The target is a minimum direct gap of 3.758 eV for Mg2SeS (P-4m2), within 0.006 eV. The setting to vary is the strain along [100] under uniaxial stress. Each run uses HSE06 in VASP 6.6.1. The available settings are -3, -2, -1 and 0 %, and no others.

We begin at −3 % and get 3.710 eV.

The first value was too low, and it came from an end setting. Only one direction is open. The next run uses −2 % and gives 3.759 eV.

This is within the tolerance. The search ends.

Between the runs, the value would be exactly 3.758 eV at about −2.02 %.